## Screening crystals of space group Imma that contain oxygen for a target minimum direct gap

This search aims to find which of 8 crystals of space group Imma that contain oxygen reaches a minimum direct gap of 2.69 eV, to within 0.06 eV. The calculations use PBE in CP2K, one crystal after another. The following table gives the known mean atomic mass for every candidate.

| candidate | mean atomic mass (u) |
|---|---|
| ZnCdSnO4 | 51.5 |
| BaZrSi2O7 | 36.1 |
| BaZrSn2O7 | 52.5 |
| Mg2TiO4 | 22.9 |
| BaZrPb2O7 | 68.6 |
| SrTiO3 | 36.7 |
| BaZrGe2O7 | 44.2 |
| LaTiNO2 | 46.6 |

The choice is guided by a trend seen in earlier results for crystals of space group Imma that contain oxygen: those with a higher mean atomic mass mostly have a smaller minimum direct gap.

To start with, SrTiO3 is calculated and gives 1.89 eV. The value lies below the target. A lower mean atomic mass is needed, and Mg2TiO4, with 22.9 u, gives 2.68 eV. With that, the target of 2.69 eV is met within the tolerance, and the search has found its crystal after two runs.